Searching oxygen-doped crystals for a target change in volume per atom

Here the question is which of 11 oxygen-doped crystals gives a change in volume per atom of -2.200 %. A deviation of 0.040 % is allowed. The change in volume per atom is calculated candidate by candidate, using PBE in the unnamed code. The distance to the site's neighbours of every candidate is known from earlier calculations. Here they are.

\begin{tabular}{lrrr}
\hline
candidate & crystal structure & defect & mean distance to neighbours (Å) \\
\hline
Zr4HfTiN6 & Cm & O-doped, cell of 36 atoms & 2.3295 \\
Ta2NbN3 & P-6 & O-doped, cell of 36 atoms & 2.1891 \\
AlGa4InN6 & Cm & O-doped, cell of 36 atoms & 2.0560 \\
Zr8CN7 & C2/m & O-doped, cell of 32 atoms & 2.3727 \\
Hf3CN2 & C2/c & O-doped, cell of 36 atoms & 2.3717 \\
AlN & wurtzite & O-doped, cell of 48 atoms & 1.9708 \\
TaNb3AsP3 & Cm & O-doped, cell of 24 atoms & 2.4460 \\
WN & wurtzite & O-doped, cell of 36 atoms & 2.1241 \\
NbMo3C2N2 & P3m1 & O-doped, +1.2\% biaxial strain in the (0001) plane, cell of 32 atoms & 2.2742 \\
VRuN & I-4m2 & O-doped, cell of 30 atoms & 2.1422 \\
HfTa2C3 & Immm & O-doped, cell of 30 atoms & 2.3628 \\
\hline
\end{tabular}

The choice is guided by earlier results. In oxygen-doped crystals, the distance to the site's neighbours and the change in volume per atom mostly move in opposite directions. A larger distance to the site's neighbours points to a smaller change in volume per atom.

The search begins with O-doped VRuN. The change in volume per atom is 0.348 %.

This lies above the target. A larger distance to the site's neighbours should help. O-doped TaNb3AsP3 is taken next, with a distance to the site's neighbours of 2.4460 Å. The result is -2.174 %.

This is the crystal we were looking for.